The search described below seeks the biaxial strain in the (10-10) plane at which Y6ScInN8 (R-3m) has a mean nearest-neighbour distance of 2.3443 Å, within 0.0030 Å, with every run done with PBEsol in Quantum ESPRESSO 7.5. Runs are available at -3, -2, -1 and 0 % and at no other settings, which means the setting in question can only be one of these.

The first run, at 0 %, gives 2.3823 Å.

It is known that stretching a crystal usually moves its atoms apart. With the current value too high, this pointed the search toward -1 %, and the run there gave 2.3632 Å.

A linear estimate from the last two results places the target near -2.0 %. The closest setting available is -2 %, where the value is 2.3446 Å.

Since the value is within the tolerance, the search ends at this run, having used three runs in total.